**Selection from crystals of four elements by Young's modulus**

The question was which of 9 crystals of four elements has a Young's modulus of 54 GPa, within 2 GPa. The Young's modulus was calculated with PET-OMAD-S in UPET, for one candidate at a time.

Earlier calculations have already provided the mean nearest-neighbour distance of every candidate. These values are listed here:

```json
[
  {"candidate": "Cd2SnPb2S5", "structure": "R3m", "mean nearest-neighbour distance (Å)": 2.8092},
  {"candidate": "MgGeTeSe", "structure": "P4/mmm", "mean nearest-neighbour distance (Å)": 2.8403},
  {"candidate": "Al4SbP2N", "structure": "Pmm2", "mean nearest-neighbour distance (Å)": 2.1820},
  {"candidate": "Mg2NiAgSb2", "structure": "P-4m2", "mean nearest-neighbour distance (Å)": 2.6461},
  {"candidate": "AgAuPd6Sn4", "structure": "C2/m", "mean nearest-neighbour distance (Å)": 2.7092},
  {"candidate": "GeSnSbCl", "structure": "Amm2", "mean nearest-neighbour distance (Å)": 2.9000},
  {"candidate": "CaMgCdSb2", "structure": "P3m1", "mean nearest-neighbour distance (Å)": 2.9211},
  {"candidate": "Al2GaAs2P", "structure": "I-4m2", "mean nearest-neighbour distance (Å)": 2.4166},
  {"candidate": "NaTlSb2Te4", "structure": "C2/m", "mean nearest-neighbour distance (Å)": 3.0922}
]
```

For crystals of four elements, a larger mean nearest-neighbour distance has been found in earlier results to go mostly with a lower Young's modulus. The choice was guided by this.

The search was started with Cd2SnPb2S5, which gave 67 GPa. Too high a result was obtained, and the next candidate, GeSnSbCl, was picked for its larger mean nearest-neighbour distance of 2.9000 Å. Its result is 55 GPa. This lies within the tolerance, and the search was stopped after two runs, with this crystal as the result.